Matching a wanted ionisation energy within films that contain tellurium

Which of these 9 films that contain tellurium has an ionisation energy of 5.57 eV, within 0.04 eV? The ionisation energy is calculated for one candidate at a time with PBEsol in PySCF 2.15.1. Before the calculations, each structure was relaxed with PBE. From earlier calculations, we already know the band gap of every candidate. The table lists them.

| candidate | crystal structure | film | band gap (eV) |
|---|---|---|---|
| Hg3TeSeS(11-20) | P3m1 | 8.9 Å | 0.71 |
| GeSn2Te2Se(11-20) | P3m1 | 8.7 Å | 0.70 |
| SnPb2TeS2(11-20) | P3m1 | 4.3 Å | 1.29 |
| AlCuTe2(110) | I-42d | 8.6 Å | 0.95 |
| GeTe(11-20) | R3m | 16.9 Å | 0.67 |
| Cd3Te2Se(010) | Imm2 | 6.9 Å | 1.52 |
| BaTe(110) | rock salt | 7.5 Å | 0.59 |
| CdTe(10-10) | wurtzite | 12.1 Å | 1.20 |
| ZnTe(11-20) | wurtzite | 4.4 Å | 2.82 |

In earlier results for films that contain tellurium, the ionisation energy was mostly higher where the band gap was larger. This helps decide which candidate to try.

The search opens with SnPb2TeS2(11-20), whose ionisation energy is 4.53 eV. The value falls short, so we pick ZnTe(11-20), with a larger band gap of 2.82 eV. Its result is 5.59 eV. That fits the target of 5.57 eV. The crystal is found after two runs.